### A crystal with a given lattice parameter a among crystals of space group R3m that contain arsenic

We search 12 crystals of space group R3m that contain arsenic for a lattice parameter a of 4.553 Å, within 0.030 Å. Each candidate is calculated in turn with revTPSS in VASP.

The candidates and their known mean atomic mass are listed here.

| candidate | mean atomic mass (u) |
|---|---|
| BePbAs2 | 92 |
| In2AsP | 84 |
| BeSnAs2 | 69 |
| Al2AsP | 40 |
| GaAlAs2 | 62 |
| BeGeAs2 | 58 |
| GaInSbAs | 95 |
| K4ZnAsP | 47 |
| Al5As4P | 47 |
| BeSiAs2 | 47 |
| In5Sb4As | 114 |
| Al2SbAs | 63 |

Earlier data on crystals of space group R3m that contain arsenic show a trend. A higher mean atomic mass mostly comes with a larger lattice parameter a.

The search begins with Al2SbAs. The calculated lattice parameter a is 4.193 Å.

The result falls short of the target. We move to In2AsP, with a higher mean atomic mass of 84 u, and get 4.253 Å.

Too low. Next is GaInSbAs, whose mean atomic mass is higher at 95 u. The result is 4.331 Å.

The value is below the target, so we pick a higher mean atomic mass. In5Sb4As has 114 u and gives 4.573 Å.

This is the crystal sought. The search ends after four runs.